Let's search 14 crystals that contain zinc for one whose formation energy comes to −0.61 eV/atom, within 0.08 eV/atom, calculating one candidate at a time with SevenNet-l3i5 in SevenNet. From earlier calculations we already know the mean nearest-neighbour distance of each candidate:

| candidate | structure | mean nearest-neighbour distance (Å) |
|---|---|---|
| Zn2GeO4 | spinel | 1.8995 |
| Zn2Ni2AsP | P4mm | 2.4210 |
| Ca2Hf4ZnSnO12 | Immm | 2.1343 |
| ZnSe | P4_2/mnm | 2.4563 |
| ZnS | R3m | 2.3598 |
| Mn3Zn2CdTe6 | P312 | 2.8866 |
| ZnSiAs2 | Ama2 | 2.3884 |
| MgZn2CdSn2O8 | C2/m | 2.0492 |
| ZnCdO2 | P-4m2 | 2.0714 |
| MgZn5Cd2O8 | Pm | 2.0211 |
| MnZnTe2 | P312 | 2.8821 |
| ZnSiO3 | Pmn2_1 | 1.6722 |
| Mg3Zn4CdO8 | Pm | 2.0031 |
| Zn3Sn2O5 | Imm2 | 2.0475 |

So for crystals that contain zinc, earlier results say the mean nearest-neighbour distance and the formation energy mostly rise together. A larger mean nearest-neighbour distance tends to mean a higher formation energy, and we pick on that basis. The search opens with Zn2GeO4, with a formation energy of −1.49 eV/atom. The result lies below the target. The next candidate therefore has a larger mean nearest-neighbour distance, namely ZnS at 2.3598 Å, and gives −0.82 eV/atom. A linear estimate from the last two results suggests a mean nearest-neighbour distance of roughly 2.5041 Å. The nearest remaining candidate is ZnSe, with 2.4563 Å, and it gives −0.66 eV/atom. That matches −0.61 eV/atom, so the search ends here after three runs.